Among 10 crystals with the cubic perovskite structure that contain fluorine, we seek one whose effective electron mass is 0.424 mₑ within 0.004 mₑ, calculating candidates one by one with PBEsol in Quantum ESPRESSO 7.5. Earlier calculations provide the minimum direct gap of all candidates, as summarized below.

```
candidate,minimum direct gap (eV)
CsCdF3,4.368
KBaF3,4.414
CsZnF3,4.365
KZnF3,5.537
KCaF3,6.408
NaZnF3,5.369
LiZnF3,5.444
CsCaF3,7.115
RbCdF3,4.598
RbZnF3,5.163
```

For crystals with the cubic perovskite structure that contain fluorine, earlier results link a larger minimum direct gap with a larger effective electron mass in most cases, which indicates where to look next.

1. The search opens with NaZnF3, at 0.458 mₑ.
2. This is too high, so a crystal with a smaller minimum direct gap is next: RbCdF3, with 4.598 eV. It gives 0.422 mₑ.

With this result the crystal sought is found, and no further candidates are examined.